Using rigid-ion Morse in LAMMPS 22 Jul 2025, we searched for the pressure at which CaLi2SiO4 (I-42m) has a volume per atom of 9.840 Å³, within 0.040 Å³. Only 0, 2.5, 5, 7.5 and 10 GPa are available as settings for the runs.

Starting at 5 GPa, we obtain 10.006 Å³. The current result is too high. Because pressure lowers the volume per atom, the search moved to 10 GPa, which gave 9.668 Å³.

A straight line through the last two runs reaches the target at about 7.5 GPa. The nearest available setting is 7.5 GPa, which gives 9.827 Å³. The result is close enough to 9.840 Å³, so no further runs were needed.